**Thickness of a film with (010) faces needed for a chosen electron affinity in MgSiN2 (Pna2_1)**

Which thickness of a film with (010) faces brings the electron affinity of MgSiN2 (Pna2_1) to 2.57 eV within 0.02 eV? Runs with PBE+D3(BJ) in CP2K answer this. Before the calculations, the structures were relaxed with PBE. The search is limited to 6.5, 9.7, 13 and 16.2 Å. Runs at other settings are not possible.

We start at 6.5 Å. The result is 2.87 eV. The first run used an end setting and gave a value that was too high. Only settings on one side remain. The next is 9.7 Å, which gives 2.69 eV. The value moved toward the target but stopped short. At 16.2 Å, further on, it is 2.56 eV. That matches 2.57 eV within the tolerance, and the search is done.